The question here is at which strain along the line at right angles to a shortest lattice vector under uniaxial stress the minimum direct gap of MoTe2 (single layer) reaches 1.176 eV, within 0.006 eV. We answer it with PBEsol calculations in FLEUR. Runs can be done at -1.6, -0.8, 0, +0.8 and +1.6 %, but not at any setting in between or beyond.

Our starting point is 0 %, which gives 1.208 eV. We are above the target, and with only one run we cannot say which way to go. Trying +0.8 % gives 1.180 eV. This lies within the tolerance, and we stop here after two runs.